I wanted one of 10 crystals that contain zinc with an effective electron mass of 0.672 mₑ, within 0.009 mₑ. The candidates were calculated one by one with PBEsol+D3(BJ) in SIESTA 5.4.2.

Here is the band gap for each candidate, taken from earlier calculations:

| candidate | structure | band gap (eV) |
|---|---|---|
| Mg4ZnO5 | Immm | 3.4 |
| Zn2HgSeS2 | Cm | 1.0 |
| Zn3HgSe2S2 | Pmm2 | 0.9 |
| Zn7Se3S4 | R3m | 1.7 |
| Mg2ZnCdO4 | P3m1 | 0.9 |
| BaZnC2O6 | R-3m | 3.0 |
| Zn2HgTe2Se | I-4m2 | 0.4 |
| MgZnSe2 | P6_3mc | 1.8 |
| Mg3Zn3Te5S | P3m1 | 1.4 |
| Zn6Cd2SeS7 | Cm | 1.7 |

For crystals that contain zinc, earlier results suggest that those with a larger band gap mostly have a larger effective electron mass too. That helps narrow down which candidate to try.

I started with Zn2HgSeS2, which gives 0.099 mₑ.

Since the result is below the target, I picked a crystal with a larger band gap, BaZnC2O6 with 3.0 eV, and got 0.671 mₑ.

This crystal fits 0.672 mₑ, which means the search is over after two runs.